The question is at which biaxial strain in the (001) plane the minimum direct gap of La2YAl3O9 (Cmmm) reaches 3.03 eV, within 0.02 eV. I answered it with PBE calculations in VASP. The settings available to me are 0, +1.2, +2.4 and +3.6 %, and nothing in between.

Starting at 0 %, I got 3.50 eV. Since the first run already used a setting at the end of the range, there was nowhere to go but back. Its value had been too high. I moved to +2.4 %. That run gives 3.19 eV. Drawing a straight line through the last two points puts the target near +3.6 %. The nearest setting I can use is +3.6 %. It gives 3.04 eV. This one is within the tolerance. The search is finished.

The table below lists every run in the order it was done.

```
strain (%)  minimum direct gap (eV)
0                              3.50
2.4                            3.19
3.6                            3.04
```